This section follows a search among 8 crystals that contain tin for an elastic constant C12 of 61.1 GPa, within 3.0 GPa, in which the candidates are calculated one at a time with r2SCAN in the unnamed code. As a starting point, the following table lists the volume per atom for each candidate, as known from earlier calculations.

| candidate | structure | volume per atom (Å³) |
|---|---|---|
| SnP | rock salt | 21.40 |
| CaSn3S4 | Pm-3m | 24.22 |
| SnN3 | R-3m | 10.90 |
| Ge11Sn | P3m1 | 23.82 |
| BaSnO2 | P4mm | 18.63 |
| ThSn3 | Cu3Au type | 26.67 |
| CoSn | P6/mmm | 16.61 |
| IrSn2 | fluorite | 21.52 |

Earlier results for crystals that contain tin show that those with a larger volume per atom mostly have a lower elastic constant C12. This guides the choice among the candidates.

The search starts with IrSn2, and the result is 101.8 GPa. This is too high, so a crystal with a larger volume per atom comes next: ThSn3, whose volume per atom is 26.67 Å³. It gives 60.7 GPa. This is the crystal that was sought, and the search ends here.